# Among crystals that contain aluminium, one crystal with the wanted band gap

This search covers 13 crystals that contain aluminium. The target is a band gap of 4.204 eV, within 0.200 eV, calculated with WC in SIESTA for one candidate at a time. The structures used were those relaxed previously with LDA, a separate method.

The mean atomic mass is already known for each candidate and is listed below.

| candidate | structure | mean atomic mass (u) |
|---|---|---|
| LuAlGa2S6 | R3 | 53.4 |
| Ti2AlGa | Pmm2 | 48.1 |
| ScAlInN3 | C2/m | 38.1 |
| AlGa2P3 | P3m1 | 43.2 |
| LuAlO3 | R-3 | 50.0 |
| LaAlO3 | R-3 | 42.8 |
| AlGa2InS6 | R3 | 47.4 |
| AlGaO3 | R3c | 28.9 |
| AlGa2N3 | P3m1 | 34.7 |
| YAlO3 | R-3 | 32.8 |
| Ta2NbAl9 | C2/m | 58.1 |
| La2AlRuO6 | P4/mmm | 50.2 |
| ScAlO3 | R-3 | 24.0 |

Previous calculations on crystals that contain aluminium show a tendency for the band gap to be smaller when the mean atomic mass is higher, and this informs the selection.

The calculation for Ti2AlGa, the first candidate, gives a band gap of 0.000 eV.

This is too low, so a crystal with a lower mean atomic mass is taken next: ScAlO3, whose mean atomic mass is 24.0 u. It gives 4.517 eV.

By a linear estimate from the last two results, the target corresponds to a mean atomic mass of about 25.7 u. The nearest remaining candidate is AlGaO3, at 28.9 u. It gives 4.116 eV.

This lies within the tolerance of the target, and the crystal is the one looked for. The search ends after three runs.